Among 15 crystals of two elements, one with a density within 0.40 g/cm³ of 7.35 g/cm³ is sought. Calculations with SevenNet-0 in SevenNet are run for one candidate at a time.

Known values of mean atomic mass for all candidates are listed here.

| candidate | structure | mean atomic mass (u) |
|---|---|---|
| CoCu3 | Cmmm | 62.39 |
| Rh3Mo | P6_3/mmc | 101.17 |
| TaC | rock salt | 96.48 |
| Al2Pt | antifluorite | 83.01 |
| Nb5B6 | Cmmm | 48.13 |
| Ag2Te | P2_1/c | 114.45 |
| Ni3B | R-3c | 46.72 |
| GeO2 | P6_222 | 34.88 |
| Nb3Bi | Pm-3n | 121.92 |
| Al3Ni2 | P-3m1 | 39.67 |
| Rb3Bi | Fm-3m | 116.35 |
| CoPt | R-3m | 127.01 |
| NiSe | R3m | 68.83 |
| Nb3Ir | Pm-3n | 117.73 |
| SrPb3 | Cu3Au type | 177.30 |

Earlier results for crystals of two elements show that those with a higher mean atomic mass mostly have a higher density. This guides the choice of candidates.

A first calculation for TaC yields a density of 14.21 g/cm³. With the result too high, GeO2 follows, having a lower mean atomic mass of 34.88 u. It gives 3.45 g/cm³. A straight line through the last two results puts the target at a mean atomic mass of about 57.21 u. Of the remaining candidates, CoCu3 comes nearest (62.39 u), and it gives 8.89 g/cm³. Following a straight line through the previous two results, a mean atomic mass of about 54.60 u should hit the target. The candidate nearest to that is Nb5B6 (48.13 u), giving 7.30 g/cm³. The search ends here, since this crystal meets the target of 7.35 g/cm³.